Reaching a set volume per atom in CdS (zinc blende) by changing the strain along [110] under uniaxial stress

For CdS (zinc blende), which strain along [110] under uniaxial stress brings the volume per atom to 25.26 Å³, within 0.02 Å³? We calculate it with Stillinger-Weber, using LAMMPS 22 Jul 2025. The settings we can actually compute are 0, +1, +2 and +3 %, and no others.

Run one, at 0 %: 24.83 Å³. So far the result is too low. The physics helps here: stretching a crystal usually gives it more volume. Following that, we run +2 % and obtain 25.11 Å³. The linear estimate from the last two runs is about +3.1 %. The nearest setting we can use is +3 %: 25.25 Å³. That lands within the tolerance around the target 25.26 Å³, and we stop.